The target is a volume per atom of 8.916 Å³ for Al2O3 (R3m), within 0.030 Å³. The setting to vary is the biaxial strain in the (0001) plane. Each run uses PBE in CP2K. We can run the calculation at -3, -2, -1 and 0 %, and at no other setting.

First run: at -3 %, the value is 8.856 Å³.

The value so far is too low. We know that stretching a crystal usually gives it more volume. The next setting is therefore -2 %. It gives 9.000 Å³.

The settings -3 % and -2 % are neighbours. The target 8.916 Å³ lies between their results. Neither result is within the tolerance. The closest is -3 %, with 8.856 Å³. A straight line between the two results reaches the target at about -2.6 %.